Here we search for the biaxial strain in the (001) plane that gives Fe3Ni4Hg (Pmmm) a mean nearest-neighbour distance of 2.515 Å, within 0.001 Å, using PBE in VASP 6.6.1. Keep in mind that runs can be done at -0.8, 0, +0.8 and +1.6 % and nowhere in between.

A first run at 0 % gives 2.509 Å. Because stretching a crystal usually moves its atoms apart, a value that is too low points to +1.6 %. That run gives 2.515 Å. That is close enough to 2.515 Å, so we stop.